**BaSrZr2O6 (Imm2): minimum direct gap against strain along [001] under uniaxial stress**

BaSrZr2O6 (Imm2): vary strain along [001] under uniaxial stress until the minimum direct gap is 3.46 eV (tolerance 0.01 eV). Calculated with PBE using VASP. Runs are available only at -1.2, 0, +1.2 and +2.4 %.

First run at 0 % gives 3.55 eV.

High by more than the tolerance. Second point at +2.4 %: 3.44 eV.

The results at 0 % and +2.4 % enclose the target, so +1.2 % is next. Result: 3.50 eV.

Result: no setting qualifies. Closest is +2.4 % with 3.44 eV. The target of 3.46 eV lies between the values for +1.2 % and +2.4 %, two neighbouring settings, and interpolating linearly between them places it at about +2.0 %.